Which share of Cl replaced by Br gives CsPbCl3 (cubic perovskite) a volume per atom of 40.97 Å³, within 0.40 Å³, is the question here, and calculations with r2SCAN in GPAW settle it. We restrict the runs to 0, 33.3, 66.7 and 100 %, and no intermediate settings are computed.

Starting at 66.7 %, we find 40.05 Å³.

The first value is too low, but the way up is not yet clear. A run at 100 % gives 41.93 Å³.

Neither 66.7 % nor 100 % brings the result within the tolerance, although the target of 40.97 Å³ lies between their values. The search therefore reports 66.7 % as the closest, with 40.05 Å³, and estimates from a straight line between the two that the target lies at about 83 %.